## A crystal with a chosen density among crystals of the CsCl type

Which of 11 crystals of the CsCl type has a density of 7.728 g/cm³, within 0.300 g/cm³? Runs with optB86b-vdW in VASP test one candidate at a time. Known mean atomic mass of the candidates:

| candidate | mean atomic mass (u) |
|---|---|
| MnPt | 125.01 |
| ZnCu | 64.46 |
| MnMo | 75.44 |
| TlBr | 142.14 |
| ZnAg | 86.62 |
| LiPd | 56.68 |
| WMo | 139.90 |
| KBr | 59.50 |
| ZnAu | 131.18 |
| MnZn | 60.16 |
| LiPt | 101.01 |

For crystals of the CsCl type, earlier results link mean atomic mass and density. A higher mean atomic mass mostly comes with a higher density. The choice below follows this.

1. The first candidate, ZnCu, gives 8.404 g/cm³.
2. The result is too high. Next is a crystal with a lower mean atomic mass: LiPd, with 56.68 u. It gives 7.232 g/cm³.
3. A linear estimate places the target near a mean atomic mass of 59.97 u. The next candidate is MnZn (60.16 u), the closest of those remaining, with a result of 7.695 g/cm³.

The result is within the tolerance. This crystal is the answer. The search took three runs.